### GaSe (single layer): adjusting biaxial strain in its plane to reach a prescribed minimum direct gap

The aim is to find the biaxial strain in its plane at which the minimum direct gap of GaSe (single layer) reaches 2.105 eV, within 0.040 eV. This is determined by a series of PBEsol calculations in GPAW 26.7.0. Within this study, a crystal can be evaluated at -0.8, 0, +0.8 and +1.6 % only.

Starting at 0 %, one obtains 2.211 eV. The result lies above the target. To establish which way to proceed, the calculation is repeated at +0.8 %, with the result 2.024 eV. Although 2.105 eV lies between the results for 0 % and +0.8 %, which are adjacent among the available settings, neither result falls within the tolerance. Of the two, +0.8 % comes closest, with 2.024 eV. Interpolating linearly gives an estimate of about +0.45 %.